For KNa3Ga6 (I4mm), we look for the biaxial strain in the (001) plane that brings the strain normal to the plane to −0.844 %, within 0.200 %. Each run uses PET-MAD-S 1.6 in UPET 0.3.1. We can only run calculations at -3, -1.5, +1.5 and +3 %, so those are the settings we have to work with.

We start at −1.5 % and get 1.012 %. Right now we are too high. Here the physics helps: a crystal that is stretched in a plane usually gets thinner across it. That points us to +3 %, which gives −1.699 %. If we draw a straight line through the last two points, it reaches the target near +1.6 %. We run the closest available setting, +1.5 %, and get −0.896 %. That is within the tolerance, so we stop here after three runs.

Below, the runs appear in the order we made them, each one as described above.

| strain (%) | normal strain (%) |
|---|---|
| −1.5 | 1.012 |
| 3 | −1.699 |
| 1.5 | −0.896 |